Which of 9 crystals of two elements has a minimum direct gap of 1.3 eV, within 0.1 eV? The minimum direct gap is calculated for one candidate at a time with PBE in CP2K. Prior to these calculations, the structures were relaxed with r2SCAN. Each candidate's mean atomic mass is available beforehand and is shown below.

\begin{tabular}{lrr}
\hline
candidate & structure & mean atomic mass (u) \\
\hline
SnO2 & Pbcn & 50 \\
Al2O3 & Pna2\_1 & 20 \\
HfO2 & fluorite & 70 \\
ZnSe & wurtzite & 72 \\
TiO2 & Fd-3m & 27 \\
ZnS & zinc blende & 49 \\
WO3 & Cmcm & 58 \\
Sn3N4 & I-43d & 59 \\
TiO2 & fluorite & 27 \\
\hline
\end{tabular}

Earlier results for crystals of two elements show that those with a higher mean atomic mass mostly have a smaller minimum direct gap. This tendency guides the choice among the candidates.

The first candidate is TiO2 (fluorite), with a minimum direct gap of 1.8 eV. Because this is too high, the search moves to ZnS, a crystal with a higher mean atomic mass of 49 u. Its result is 2.1 eV. Contrary to the rule of thumb, ZnS takes the result further from the target. The mean atomic mass evidently does not decide alone, and we continue. Since the result is too high, the next candidate should have a higher mean atomic mass. We choose Sn3N4, with 59 u, and obtain 0.4 eV. Because this is too low, the search moves to SnO2, a crystal with a lower mean atomic mass of 50 u. Its result is 1.3 eV. This crystal is therefore the one that was sought, and the search ends after four runs.